### Selection of a crystal with a given minimum direct gap from crystals of space group C2

Objective: identify which of 15 crystals of space group C2 has a minimum direct gap of 4.33 eV, within 0.20 eV. The minimum direct gap is calculated for one candidate at a time with mBJ in VASP. Atomic positions and cell parameters were taken from a preceding PBE relaxation.

Candidates and their known mean atomic mass:

\begin{tabular}{lr}
\hline
candidate & mean atomic mass (u) \\
\hline
Li2Al2TeSe3 & 54.04 \\
Si2GeO6 & 24.98 \\
Zr2GeO6 & 39.01 \\
Si2SnS6 & 40.80 \\
B3BiO6 & 33.74 \\
Ti2GeO6 & 29.37 \\
Si3SnO8 & 27.58 \\
SiSn2CO8 & 33.79 \\
Na2AlInSi4O12 & 24.61 \\
Hf2GeO6 & 58.40 \\
Al2Ag2TeSe3 & 79.28 \\
AlGaN2O8 & 21.06 \\
Si4GeSnO12 & 27.54 \\
Al2Au2TeSe3 & 101.55 \\
HfSi3O8 & 32.56 \\
\hline
\end{tabular}

Selection rule, valid for crystals of space group C2: a higher mean atomic mass mostly indicates a smaller minimum direct gap, according to earlier results. Run 1, Si2SnS6: 2.27 eV. Since the value falls short of the target, the search moves to a lower mean atomic mass. AlGaN2O8, at 21.06 u, gives 6.92 eV. Joining the last two results by a straight line gives a mean atomic mass of about 32.05 u for the target. The closest candidate left is HfSi3O8, at 32.56 u, which yields 8.10 eV. The value for HfSi3O8 deviates from the trend expected from its mean atomic mass. Factors other than mean atomic mass evidently contribute. The search goes on. To lower the result, SiSn2CO8 is chosen, whose mean atomic mass is higher (33.79 u). Its value is 4.44 eV. SiSn2CO8 meets the target with 4.44 eV. The search required four runs.